I tried to identify which of 12 crystals of three elements has a maximum zone-centre phonon frequency without LO shift matching 662.56 cm⁻¹ within 20.00 cm⁻¹. For this I ran optB88-vdW calculations in SIESTA 5.4.2, one candidate at a time.

The table below lists the volume per atom of each candidate, taken from earlier calculations.

| candidate | structure | volume per atom (Å³) |
|---|---|---|
| MoTeS | R3m | 21.9 |
| RbHgBr3 | cubic perovskite | 34.8 |
| ScRhS | half-Heusler | 17.6 |
| LiCuO2 | C2/m | 9.6 |
| LuYO3 | P3m1 | 13.3 |
| Al3Sb2As | I-4m2 | 28.3 |
| Ge3SnS4 | Pm | 23.1 |
| Zn4TeSe3 | R3m | 24.7 |
| TaNbP2 | P-6m2 | 16.2 |
| NiPtRu2 | Pmmm | 13.7 |
| TaNbC2 | P-6m2 | 11.7 |
| HfTiO4 | P-4m2 | 10.6 |

Since earlier results for crystals of three elements show that a larger volume per atom mostly means a lower maximum zone-centre phonon frequency without LO shift, I used the volume per atom to decide where to look next.

The search started with MoTeS, whose maximum zone-centre phonon frequency without LO shift turned out to be 395.92 cm⁻¹.

This was too low, so I chose a crystal with a smaller volume per atom next: HfTiO4, whose volume per atom is 10.6 Å³. It gave 689.89 cm⁻¹.

The straight line through the two most recent results meets the target at a volume per atom of about 11.7 Å³. The nearest candidate still left was TaNbC2 (11.7 Å³), which gave 672.08 cm⁻¹.

That meets the target of 662.56 cm⁻¹ within the tolerance, so this is the crystal I wanted, found after three runs.